Strain along [11-20] under uniaxial stress needed for a given minimum direct gap of AlN (wurtzite)

This search looks for the strain along [11-20] under uniaxial stress at which AlN (wurtzite) has a minimum direct gap of 5.12 eV, within 0.01 eV. Each run uses mBJ in VASP 6.6.1. The structures used here come from an earlier relaxation with PBE. Runs are available only at 0, +1.2, +2.4 and +3.6 %.

The search starts at 0 %. The result is 5.21 eV. The starting setting was the most extreme one available. Its value exceeded the target. Settings on the far side do not exist, so the search moved the other way. With +2.4 %, the value is 5.04 eV. The last two runs, joined by a straight line, point to about +1.3 %. The next run is at +1.2 %, the nearest setting. It gives 5.12 eV. The target of 5.12 eV is reached within the tolerance. The search ends here after three runs.